For Na3BrCl2 (P-6m2), the aim was to find the biaxial strain in the (0001) plane at which the minimum direct gap came to 6.380 eV, to within 0.008 eV. This was done by calculations with G0W0@PBE, using ABINIT. Before these calculations, the structures had been relaxed with a different method, PBEsol. Only the settings -3, -1.5, 0, +1.5 and +3 % were open to calculation.

The value obtained in the first run, at 0 %, was 6.487 eV. The value was too high. Since one run alone did not indicate the direction, a second one followed at +3 %, giving 6.532 eV.

The change had moved the value away from the target. The search therefore turned to the other side, at −3 %, which gave 6.375 eV. Since the value was within the tolerance, the search concluded, having required three runs in all.